**Finding the share of Si replaced by Ge at which SnSiO4 (P2) reaches a set mean nearest-neighbour distance**

I want the share of Si replaced by Ge that brings the mean nearest-neighbour distance of SnSiO4 (P2) to 1.74 Å, within 0.01 Å, and I find it through SevenNet-0 calculations in SevenNet. In this workflow I am limited to the settings 0, 33.3, 66.7 and 100 %.

Starting at 66.7 %, I get 1.78 Å. That is too high, and one run does not tell me which way to go, so I make a second run at 0 %. It gives 1.72 Å. The straight line through the last two results crosses the target at about 22 %. At the nearest setting, 33.3 %, I get 1.74 Å. The value is within the tolerance, which completes the search in three runs.

I collect all of the runs in the following table, in the order in which they were made.

```
share replaced (%)  mean nearest-neighbour distance (Å)
66.7                                               1.78
0                                                  1.72
33.3                                               1.74
```